Aim: find among 8 crystals of space group R-3m that contain nitrogen one whose Fermi velocity is 8.35 ×10⁵ m/s, within 0.20 ×10⁵ m/s. Candidates are run one by one with LDA in Quantum ESPRESSO 7.5.

Earlier calculations give the following values of mean nearest-neighbour distance for the candidates.

| candidate | mean nearest-neighbour distance (Å) |
|---|---|
| ZrHfN2 | 2.234 |
| Ti2CN | 2.108 |
| Hf2CN | 2.250 |
| ZrTiN2 | 2.154 |
| ZrVN2 | 2.119 |
| Al2PN | 2.202 |
| AlSbN2 | 2.171 |
| Mo2N | 2.115 |

Previous results suggest that, for crystals of space group R-3m that contain nitrogen, the Fermi velocity is mostly higher where the mean nearest-neighbour distance is larger. Candidates are picked with this in mind.

Starting with ZrTiN2: 6.99 ×10⁵ m/s.

The value falls short, so we pick Al2PN, with a larger mean nearest-neighbour distance of 2.202 Å. Result: 8.44 ×10⁵ m/s.

This crystal meets the target of 8.35 ×10⁵ m/s, so no further candidates need checking.